Bulk modulus of crystals that contain cadmium: search for a set value

Target: a bulk modulus of 99.54 GPa within 3.00 GPa. Candidates: 10 crystals that contain cadmium. Calculations: MACE-MPA-0, MACE 0.3.16, one at a time.

Formation energy of the candidates, from earlier calculations:

| candidate | structure | formation energy (eV/atom) |
|---|---|---|
| MgCd2SeS2 | P3m1 | -0.860 |
| HfCd4SnO8 | P2/m | -1.839 |
| ZnAl2In2CdO8 | Imm2 | -2.100 |
| SrLi8CdB4O12 | P2/m | -2.397 |
| CdHg4S5 | I-4m2 | -0.236 |
| Mg2Cd4Se3S3 | P-3m1 | -0.772 |
| Cd3Ni2Pt2Sn3 | Pm | -0.248 |
| Mg2Zn3CdTe2Se4 | Cm | -0.789 |
| ZnBeCd2Se4 | Pm | -0.620 |
| TiCdH2O4 | Pm | -1.934 |

The choice is guided by earlier results for crystals that contain cadmium, in which those with a higher formation energy mostly have a lower bulk modulus. The first candidate is HfCd4SnO8. Its bulk modulus: 131.91 GPa. Too high. Next candidate, higher in formation energy: Mg2Zn3CdTe2Se4 (-0.789 eV/atom), with 44.49 GPa. Too low, so a crystal with a lower formation energy is next: MgCd2SeS2, with formation energy -0.860 eV/atom. It gives 48.43 GPa. The search stops here with no crystal found for the target of 99.54 GPa. By the rule of the search and the results so far, the formation energy must lie between -1.839 eV/atom and -0.860 eV/atom, but every untried candidate lies outside this range. The closest result was that of HfCd4SnO8, 131.91 GPa. Total: three runs.